For Y2ScAlO6 (R-3), I searched for the strain along [0001] under uniaxial stress that brings the volume per atom to 11.39 Å³ ± 0.01 Å³. All runs used PBEsol in VASP 6.6.1. The available settings are limited to -1.6, -0.8, 0, +0.8 and +1.6 %, and I have no runs at any other value.

The first run, at 0 %, gave 11.25 Å³. The last value was too low. Because stretching a crystal usually gives it more volume, I chose +0.8 % for the next run, and it gave 11.32 Å³.

A straight line through the last two runs reaches the target at about +1.60 %. The nearest available setting is +1.6 %, which gave 11.39 Å³. The result lies within the tolerance of the target, so no further runs are needed.

All of the runs above are summarized in the following table, in chronological order.

<table>
<tr><th>strain (%)</th><th>volume per atom (Å³)</th></tr>
<tr><td>0</td><td>11.25</td></tr>
<tr><td>0.8</td><td>11.32</td></tr>
<tr><td>1.6</td><td>11.39</td></tr>
</table>